For Zr2HfCN2 (C2), we search for the strain along [010] under uniaxial stress that gives a volume per atom of 12.53 Å³, within 0.01 Å³, using PBE as implemented in VASP. We compute this quantity only at 0, +1.2, +2.4 and +3.6 %.

The first run, at 0 %, gives 12.29 Å³. Because stretching a crystal usually gives it more volume and the present value is too low, we choose +1.2 % as the next setting. It gives 12.37 Å³.

From a linear estimate, the target lies at about +3.6 %. The nearest setting we can use is +3.6 %, and it yields 12.54 Å³. This result lies within the tolerance, and the search ends.